Searching films with (11-20) faces for a wanted electron affinity

We looked for a crystal among 12 films with (11-20) faces whose electron affinity is 4.401 eV, with a tolerance of 0.100 eV. Each candidate was calculated in turn with PBE+D3 in VASP 6.6.1. All crystal structures come from an earlier relaxation with PBEsol. Here are the band gaps of all the candidates, as found in earlier calculations.

```
candidate,crystal structure,film,band gap (eV)
SrClF(11-20),P6_3/mmc,8.2 Å,5.3
Cd2HgSeS2(11-20),P3m1,4.2 Å,1.8
ZnGeN2(11-20),R3m,9.5 Å,0.3
GeSn(11-20),P3m1,"8.6 Å, H-capped",0.5
KCaCO3F(11-20),P-6m2,12.7 Å,4.1
MgZnHgTe3(11-20),P3m1,6.7 Å,1.5
Si2PbC3(11-20),P3m1,6.6 Å,0.4
Zn2CdTe2Se(11-20),P3m1,8.5 Å,1.7
GaAlAs2(11-20),R3m,10.1 Å,0.8
GaAlN2(11-20),P3m1,6.3 Å,2.3
AlInS3(11-20),R3c,12.6 Å,1.1
Al3As2P(11-20),P3m1,7.9 Å,1.2
```

Our choice was guided by earlier results for films with (11-20) faces, where those with a larger band gap mostly have a smaller electron affinity.

1. For ZnGeN2(11-20), our first candidate, we get an electron affinity of 5.012 eV.
2. Since this is too high, the next candidate should have a larger band gap. We chose AlInS3(11-20) (1.1 eV) and got 5.017 eV.
3. This goes against the rule of thumb: AlInS3(11-20) takes us further from the target. Clearly the band gap does not decide everything, so we continued. As the result lies above the target, Zn2CdTe2Se(11-20) is chosen next for its larger band gap of 1.7 eV. It yields 3.694 eV.
4. Following a straight line through the last two points, the target should be at a band gap of roughly 1.4 eV. MgZnHgTe3(11-20) (1.5 eV) is the closest remaining candidate, and it gives 3.650 eV.
5. The result for MgZnHgTe3(11-20) is further from the target than before, which the rule of thumb did not predict. The band gap is only part of the story, and the search goes on. With the result below the target, the search moved to Al3As2P(11-20), whose band gap is smaller at 1.2 eV, and obtained 4.306 eV.

Since this is within the tolerance of the target, we can stop here.